Using PET-MAD-S 1.6+D3(BJ) in UPET 0.3.1, I searched for the biaxial strain in the (100) plane that brings the mean nearest-neighbour distance of AlWO4 (C2/m) to 1.899 Å, within 0.001 Å. The settings are limited to 0, +1, +2 and +3 %, so any run has to use one of them.

I began with a run at 0 % and got 1.890 Å. The value so far is too low. Since stretching a crystal usually moves its atoms apart, I moved to +1 %, which gave 1.894 Å.

Following a straight line through the last two runs leads to about +2.3 %. The nearest available setting, +2 %, gave 1.896 Å. A linear estimate from the last two runs points to about +3.5 %. I used +3 %, the closest available setting, and it gave 1.899 Å. Since this lies within the tolerance, no further runs were needed. The search took four runs in total.